This memo covers a search through 11 crystals that contain chlorine for a band gap of 3.3 eV, with a tolerance of 0.2 eV. I run LDA calculations in Elk 10.4.9 on one candidate at a time. Before these calculations, all structures had been relaxed with PBE+D3(BJ). I start from the mean atomic mass, which is available for all candidates:

| candidate | structure | mean atomic mass (u) |
|---|---|---|
| ZrCl4 | P2/c | 47 |
| Mg2CdCl6 | P-31m | 42 |
| NbPCl | P3m1 | 53 |
| ZrCl | wurtzite | 63 |
| CuSbPCl | P3m1 | 63 |
| BeCl2 | CdI2 type | 27 |
| ZnCd2Cl6 | P-3m1 | 56 |
| BiClO | P4/nmm | 87 |
| NbWP2Cl2 | P-6m2 | 68 |
| TaWP2Cl2 | P-6m2 | 83 |
| AlCl3 | C2/m | 33 |

Earlier results for crystals that contain chlorine show that those with a higher mean atomic mass mostly have a smaller band gap. This relation guides the choice among the candidates.

The first candidate is TaWP2Cl2, with a band gap of 0.0 eV.

The value lies below the target, which points to a lower mean atomic mass. The next candidate is ZnCd2Cl6, with 56 u, and it yields 3.3 eV.

That is within tolerance of the target, so this is the crystal the search was for.